I want the strain along [110] under uniaxial stress at which ZnCu2GeSe4 (I-4) has a volume per atom of 21.785 Å³, to within 0.020 Å³. To find it, I run PET-MAD-S 1.6 calculations in UPET. I can only carry out calculations at -3, -2, -1 and 0 % and at no other setting.

I start at -3 %, which gives 21.558 Å³. With the value too low, I use the fact that stretching a crystal usually gives it more volume and pick -1 % next. This gives 21.744 Å³.

Still not far enough. I move on to 0 % and obtain 21.841 Å³. The results for -1 % and 0 % lie on either side of the target of 21.785 Å³, and there is no setting between them. Neither is within the tolerance. The closer one is -1 %, with 21.744 Å³. By linear interpolation the target corresponds to about -0.6 %.